### Selection of a crystal with a prescribed effective electron mass from crystals of space group R3

This entry documents a search among 9 crystals of space group R3 for an effective electron mass of 0.344 mₑ (tolerance 0.020 mₑ), evaluating candidates individually with revTPSS in VASP 6.6.1. Earlier calculations give the following values of band gap for the candidates.

| candidate | band gap (eV) |
|---|---|
| LuAlGa2O6 | 3.365 |
| Li2TiTeO6 | 2.533 |
| GaIn3S6 | 0.578 |
| Li2SnTeO6 | 2.086 |
| MgZn2O3 | 1.443 |
| AlGa2InO6 | 2.587 |
| Ga3In3WO12 | 2.078 |
| Li2HfTeO6 | 3.387 |
| Li2ZrTeO6 | 3.216 |

The choice of candidate is guided by earlier results for crystals of space group R3: where the band gap is larger, the effective electron mass is mostly larger as well.

Ga3In3WO12 is taken first. Its effective electron mass comes out as 0.254 mₑ.

Too low, so the search moves to a larger band gap. Li2TiTeO6, with 2.533 eV, gives 0.986 mₑ.

A linear estimate from the last two results places the target near a band gap of 2.134 eV. The closest remaining candidate is Li2SnTeO6, at 2.086 eV, which yields 0.436 mₑ.

After three runs, the search is complete and has not found the wanted crystal. The interval from 2.078 eV to 2.086 eV is where its band gap is expected to lie, judging by the results so far and the search rule, yet no remaining candidate falls inside it. The value closest to the aim of 0.344 mₑ was 0.254 mₑ, obtained for Ga3In3WO12.